A series of HSE06 calculations with PySCF was used to identify the biaxial strain in the (0001) plane at which the minimum direct gap of Cd4TeSe2S (P3m1) comes to 0.68 eV, within 0.01 eV. These calculations were performed on structures relaxed earlier with r2SCAN. Calculations are available only at the following settings: -1, -0.5, 0, +0.5 and +1 %.

The first setting, 0 %, gives a value of 0.63 eV. This is too low, and since the direction of change is not yet known, a second run was made at +0.5 %. It gives 0.66 eV. A linear estimate from the last two results places the target near +0.83 %. At the closest available setting, +1 %, we obtain 0.68 eV. The result is within the tolerance, so no further runs were required.